My aim in this section is to find the thickness of a film with (10-10) faces at which AlN (wurtzite) attains a surface energy of 2.149 J/m², to within 0.002 J/m². The calculations were done with PBE, using ABINIT. The available data are limited to the settings 5.4, 8.1, 10.8 and 13.5 Å.

A first calculation at 5.4 Å yields 1.991 J/m². I began at one end of the range of settings, and the result there was too low. All remaining candidates lie on the opposite side, so the second run uses 8.1 Å. It gives 2.124 J/m². I continued in the same direction, to 10.8 Å, since the previous step had not gone far enough. The result there is 2.146 J/m². Since the last change brought the value closer but not close enough, I went further, to 13.5 Å, where the result is 2.150 J/m². This meets the target of 2.149 J/m² within the tolerance, which concludes the search.